For LiO (P6_3/mmc), we searched for the biaxial strain in the (11-20) plane that brings the volume per atom to 8.541 Å³, allowing a deviation of 0.020 Å³, using BEEF-vdW as implemented in VASP 6.6.1. Runs are available at -1, 0, +1 and +2 % and at no other settings.

Our first calculation was done at 0 %. It yields 8.286 Å³. The value so far is too low. Since stretching a crystal usually gives it more volume, the next run moved to +1 %, which gave 8.417 Å³. The linear estimate based on the last two runs is about +1.9 %. Running at +2 %, the nearest setting on offer, gives 8.551 Å³. This is close enough to 8.541 Å³ to satisfy the tolerance, and the search stops at this point.